Among 11 crystals that contain hafnium, the one with an effective electron mass of 0.18 mₑ is to be found, to within 0.02 mₑ. The candidates are calculated one at a time in GPAW 26.7.0 with TASK. The structures were not relaxed in these calculations. They had already been relaxed with r2SCAN.

Earlier calculations have provided the minimum direct gap of all candidates. They are collected in the following table.

| candidate | minimum direct gap (eV) |
|---|---|
| SrHfO3 (cubic perovskite) | 5.440 |
| HfZnN2 (R-3m) | 3.483 |
| HfSi2PbO8 (Imm2) | 2.493 |
| Zr3HfS8 (P-43m) | 1.869 |
| HfRuTe (half-Heusler) | 0.863 |
| HfTiPt2S8 (C2/m) | 1.094 |
| SrCaHf2O6 (Imm2) | 5.590 |
| HfSiO4 (F-43m) | 7.571 |
| MgHfCdGeO6 (R3) | 4.710 |
| Mg2HfGeO6 (R3) | 6.114 |
| Zr3HfO8 (P-42m) | 5.442 |

From earlier results it is known that, for crystals that contain hafnium, the effective electron mass is mostly larger when the minimum direct gap is larger. This rule, which is limited to crystals that contain hafnium, is followed here.

1. A value of 0.65 mₑ is obtained for HfSiO4, the first candidate.
2. The value is too high. The next candidate is therefore HfSi2PbO8, whose minimum direct gap of 2.493 eV is smaller, and 0.35 mₑ is found for it.
3. This result is too high, so a crystal with a smaller minimum direct gap is chosen next: HfRuTe, whose minimum direct gap is 0.863 eV. It gives 0.17 mₑ.

With 0.17 mₑ, the result for HfRuTe lies within the tolerance, so the search is finished.